## Tuning the volume per atom of Mn2SeS (P-6m2) by strain along [1-100] under uniaxial stress

At which strain along [1-100] under uniaxial stress does the volume per atom of Mn2SeS (P-6m2) reach 15.837 Å³, within 0.030 Å³? Calculations with PBEsol in GPAW answer this. Calculations can be done at -2, -1, 0, +1 and +2 % and at no other setting.

The first value, obtained at 0 %, is 15.715 Å³.

It is known that stretching a crystal usually gives it more volume. With the current value too low, the search continues at +1 %, which yields 15.851 Å³.

This is within the tolerance, and the search ends.

By interpolation between the runs, exactly 15.837 Å³ corresponds to about +0.90 %.